**Searching among crystals that contain tin for a wanted band gap**

Which of 10 crystals that contain tin has a band gap of 2.4 eV, within 0.2 eV? To find out, I calculated the band gap for one candidate at a time. I used HSE06 in the unnamed plane-wave code. Before these calculations, all structures were relaxed with PBEsol.

The mean atomic mass does not need to be calculated. The table lists it for every candidate.

| candidate | structure | mean atomic mass (u) |
|---|---|---|
| BaSn2PbO6 | P4/mmm | 68 |
| Hf3SiGe2Sn2O16 | Pmm2 | 50 |
| SrAl2SnO6 | I-42m | 36 |
| Cu5Sn | C2 | 73 |
| Ge2SnO6 | C2 | 40 |
| SiSn5C6 | P31m | 58 |
| Si5SnC6 | Pm | 28 |
| SnC3O8 | C2 | 24 |
| CdCu2SnO4 | P-3m1 | 53 |
| GeSnSb2Te5 | Cm | 119 |

Earlier results for crystals that contain tin show a trend. Those with a higher mean atomic mass mostly have a smaller band gap. We use this to guide the choice. For the first run, I chose GeSnSb2Te5. Its calculated band gap is 0.0 eV. The value lies below the target. A crystal with a lower mean atomic mass is therefore next. This is Cu5Sn, at 73 u. The result is 0.0 eV. Since the value is too low, the search moves to a lower mean atomic mass. The next candidate is SrAl2SnO6, with 36 u. It gives 2.3 eV. The result lies within the tolerance. This crystal is the answer, found after three runs.